Using SIESTA with revPBE+D3(BJ), I went through 11 crystals that contain phosphorus one at a time to find one with a band gap of 0.43 eV, within 0.05 eV.

Here is the mean nearest-neighbour distance for each candidate, taken from earlier calculations.

| candidate | mean nearest-neighbour distance (Å) |
|---|---|
| Al2AsP (P-4m2) | 2.3849 |
| In4Sb3P (P-43m) | 2.6902 |
| InP (zinc blende) | 2.5525 |
| GaInP2 (R3m) | 2.4107 |
| In4AsP3 (P-43m) | 2.5686 |
| Al3AsP2 (P3m1) | 2.3634 |
| In4SbP3 (P-43m) | 2.6030 |
| Ga3SbP2 (P3m1) | 2.4064 |
| In3SbP2 (P3m1) | 2.5967 |
| In3SbAsP (Imm2) | 2.6477 |
| In3AsP2 (P3m1) | 2.5676 |

Among crystals that contain phosphorus, a larger mean nearest-neighbour distance has mostly gone with a smaller band gap in earlier results, so the search uses that as a guide.

Candidate 1 is Al2AsP, with a band gap of 1.20 eV.

Too high. Going to a larger mean nearest-neighbour distance, I picked In3AsP2 (2.5676 Å), which gives 0.41 eV.

That is the one. Finished after two runs.